I looked for a crystal among 12 crystals of three elements with a transverse speed of sound of 1.378 km/s within 0.090 km/s, calculating one candidate at a time with PET-MAD-S 1.6 in UPET. Earlier calculations already give the volume per atom of every candidate. They are listed below.

```
candidate          volume per atom (Å³)
HfNbN2 (Cm)                      11.268
LaGa3Ag (I-4m2)                  20.273
MgZn3Se4 (I-42m)                 23.584
Hg5TeS4 (I-4m2)                  27.836
Zr5SiN8 (R-3m)                   12.692
NbWSi4 (C2/m)                    13.898
Al2In5N7 (R-3m)                  11.355
WMo2N3 (P6_3/mmc)                 9.989
ScTiN2 (Pmmn)                    10.359
Si4GeSn (P3m1)                   22.831
LiTaO3 (R3c)                     10.474
Hf3Ti4N7 (R-3m)                  10.444
```

For crystals of three elements, earlier results show a lower transverse speed of sound mostly in those with a larger volume per atom. The search follows this.

First candidate: WMo2N3, giving 3.902 km/s.

The value is too high, so a larger volume per atom is needed. MgZn3Se4, at 23.584 Å³, gives 2.362 km/s.

Too high. I moved to a larger volume per atom with Hg5TeS4 (27.836 Å³), which gives 1.319 km/s.

This is the crystal I was looking for, so the search ends here.